# Determination of the biaxial strain in the (0001) plane at which GeTe (R3m) attains a given strain normal to the plane

For GeTe (R3m), the strain normal to the plane depends on the biaxial strain in the (0001) plane. The aim is to find the setting that gives -1.028 % within a tolerance of 0.200 %, and MACE-MPA-0 calculations in MACE are used for this. The settings at which a calculation may be performed are restricted to -1.6, -0.8, +0.8 and +1.6 %.

The search is begun at +1.6 %, where -1.858 % is found. The next setting is fixed by the observation that a crystal that is stretched in a plane usually gets thinner across it. As the present value is too low, the run is made at -0.8 %. It gives 1.095 %.

A straight-line estimate from the last two runs gives approximately +0.93 %. The nearest possible setting, +0.8 %, is taken, and a value of -0.948 % results. The target of -1.028 % is thus met within the tolerance, and the search is complete after three runs.